The target is a volume per atom of 12.5 Å³ for NiSi2 (fluorite), within 0.1 Å³. We calculate with PBE in VASP 6.6.1 to locate the pressure that gives it. Runs are available at 0, 4, 8 and 12 GPa and at no other setting.

We start at 8 GPa and obtain 12.8 Å³. It is known that pressure lowers the volume per atom. As the present result is too high, the search continues with 12 GPa and finds 12.5 Å³. The value is close enough to the target, so the search concludes after two runs.